Which biaxial strain in the (001) plane gives Mo (bcc) the c-axis Drude plasma energy I wanted

At what biaxial strain in the (001) plane does Mo (bcc) reach a c-axis Drude plasma energy of 8.712 eV, within 0.020 eV? I worked it out with r2SCAN calculations in the unnamed code. My runs are limited to -1.6, -0.8, +0.8 and +1.6 %, with nothing in between.

My first run was at +0.8 %, which gives 8.567 eV. The value is below the target, and with a single point I can't tell the direction, so I tried -1.6 % next, which gives 8.847 eV. Fitting a straight line to the last two points puts the target near -0.44 %, so I ran the closest available setting, -0.8 %, and got 8.712 eV. That meets the target within the tolerance, after three runs.